Choosing the pressure for a wanted density of Sc2Hf2InN5 (R-3m)

Question: at which pressure does the density of Sc2Hf2InN5 (R-3m) reach 8.60 g/cm³, within 0.03 g/cm³? Calculations with PBE in VASP 6.6.1 answer it. Settings are limited to 0, 3, 6 and 12 GPa.

A first run at 0 GPa yields 7.99 g/cm³. Pressure raises the density. With the current value too low, the next setting is 6 GPa, which yields 8.31 g/cm³. A straight line through the last two runs reaches the target at about 11.4 GPa. The nearest available setting, 12 GPa, gives 8.62 g/cm³. That is close enough to the target of 8.60 g/cm³, and the search stops after three runs.